Mg2SiO4 (spinel): setting the mean nearest-neighbour distance by means of the strain along [110] under uniaxial stress

A search was made for the strain along [110] under uniaxial stress at which the mean nearest-neighbour distance of Mg2SiO4 (spinel) equals 1.766 Å to within 0.001 Å, using rigid-ion Morse as implemented in LAMMPS 22 Jul 2025. Only the settings -2.4, -1.6, -0.8 and 0 % can be examined, as the runs are restricted to these values.

At 0 %, the initial run yields 1.769 Å. It is known that stretching a crystal usually moves its atoms apart. As the result so far was too high, the search continued with -1.6 %, yielding 1.763 Å. From the last two runs, a linear estimate puts the target at roughly -0.80 %. The closest setting that can be used is -0.8 %, where the value is 1.766 Å. This lies within the tolerance, and the search ended there.